Which biaxial strain in the (001) plane gives GeSn3O8 (I-42m) a minimum direct gap of 1.184 eV, within 0.030 eV? This is determined with PBEsol in the unnamed code. The available settings are limited to -2.4, -1.2, 0, +1.2 and +2.4 %.

The first run, at +2.4 %, gives 0.725 eV.

The result of the first run, made at an end of the range, is too low. Only settings on one side are left, and +1.2 % comes next, giving 0.898 eV.

By a straight line through the last two runs, the target lies near -0.8 %. At -1.2 %, the nearest available setting, the result is 1.191 eV.

That is close enough to the target, so the search stops here.

The following table collects the runs in the sequence in which they were performed.

| strain (%) | minimum direct gap (eV) |
|---|---|
| 2.4 | 0.725 |
| 1.2 | 0.898 |
| -1.2 | 1.191 |